Among 11 crystals that contain germanium, one with a density of 3.623 g/cm³, within 0.100 g/cm³, was sought. The density was calculated for one candidate at a time with GPAW at the r2SCAN level.

For all candidates, the mean atomic mass was known beforehand. The values are given below.

| candidate | structure | mean atomic mass (u) |
|---|---|---|
| Ga5GePb2 | P3m1 | 104.5 |
| GeSiC2 | Pmm2 | 31.2 |
| Ge5Sn | C2/m | 80.3 |
| SiGeO4 | P312 | 27.5 |
| GeS2 | P3_121 | 45.6 |
| NbMoSi2Ge2 | Pm | 65.0 |
| Si5Ge2C5 | Cm | 28.8 |
| Si7Ge5 | Cm | 46.6 |
| CdAg2GeTe4 | Fmm2 | 113.9 |
| Ge4Se3S | P4/mmm | 69.9 |
| ZnCd2Ge | F-43m | 90.7 |

Since, for crystals that contain germanium, a higher mean atomic mass has mostly been accompanied by a higher density in earlier results, candidates are chosen with this in view.

1. The calculations began with GeS2, whose density came out as 3.241 g/cm³.
2. Since the last result was too low, a candidate with a higher mean atomic mass was taken. For Si7Ge5 (46.6 u), 3.647 g/cm³ was obtained.

This crystal is therefore the one that was sought, and the search is ended.